The question here is at which biaxial strain in the (010) plane the minimum direct gap of YScAlN3 (Imm2) reaches 1.137 eV, within 0.007 eV. We answer it with calculations using WC in FLEUR. The atomic positions and cell shapes were taken from a prior relaxation with PBEsol. Calculations are available only at the following settings: -3, -2, -1 and 0 %.

We start at -1 %, which gives 1.088 eV. The result is below the target. A single run does not tell us the direction, so a second one follows at -2 %, giving 1.137 eV. That is close enough to the target of 1.137 eV, and the search ends after two runs.